## Tuning the band gap of CsPbBrCl2 (P4/mmm) by share of Cl replaced by I

Target: a band gap of 1.507 eV within 0.010 eV for CsPbBrCl2 (P4/mmm). Variable: share of Cl replaced by I. Calculations: PBEsol, Quantum ESPRESSO 7.5. The admissible settings are 0, 25, 50, 75 and 100 %, and no others.

First result, at 50 %, is 1.279 eV. The value is too low. One run does not give the direction, so a second run follows at 0 %: 1.529 eV. The target lies between the results at 0 % and 50 %, so 25 %, between them, is next. It gives 1.501 eV. This is within the tolerance, and the search ends. For exactly 1.507 eV, interpolation between runs points to about 19.6 %.